# The density of Mg2ZnO3 (P-3m1) as a function of biaxial strain in the (0001) plane

At which biaxial strain in the (0001) plane does the density of Mg2ZnO3 (P-3m1) reach 3.93 g/cm³, within 0.01 g/cm³? We answer this with rigid-ion Morse calculations in LAMMPS. The choice of settings is limited to -1, 0, +1 and +2 %.

The search begins at 0 %, with a result of 4.04 g/cm³. It is known that stretching a crystal usually lowers its density. The value so far is too high, so the next run uses +2 %, with a result of 3.93 g/cm³. This meets the target of 3.93 g/cm³ within the tolerance, and the search stops.